### Which of the crystals of space group P2/m has the wanted formation energy?

Our aim was to find a candidate among 14 crystals of space group P2/m with a formation energy within 0.10 eV/atom of −2.80 eV/atom. The calculations were done one crystal at a time in GPAW 26.7.0 with PBEsol.

The known mean atomic mass values of the candidates are these:

| candidate | mean atomic mass (u) |
|---|---|
| AuBiSe4 | 120.3 |
| ScGaTl2Se4 | 104.9 |
| WGe4PbO8 | 57.8 |
| LiGaSeS | 46.9 |
| ZrTa5C6 | 89.0 |
| Cu3AuGe4 | 84.8 |
| Au3Pd2Si3Bi2 | 130.6 |
| Zr3GeO8 | 39.5 |
| VCuCl2F | 40.9 |
| CoPt | 127.0 |
| Ag2Au3Pd2Si3 | 110.4 |
| CaYScTe2Se2 | 83.9 |
| TiNb3O8 | 37.9 |
| Ca2Mg4Se3S3 | 42.5 |

For crystals of space group P2/m, a higher mean atomic mass usually goes along with a higher formation energy, based on earlier results. This helped us choose the next candidate.

The first candidate is Ca2Mg4Se3S3, and its formation energy comes out as −1.59 eV/atom.

The value is above the target, so we picked TiNb3O8, which has a lower mean atomic mass (37.9 u). Its result is −2.74 eV/atom.

That is close enough, so this is the one.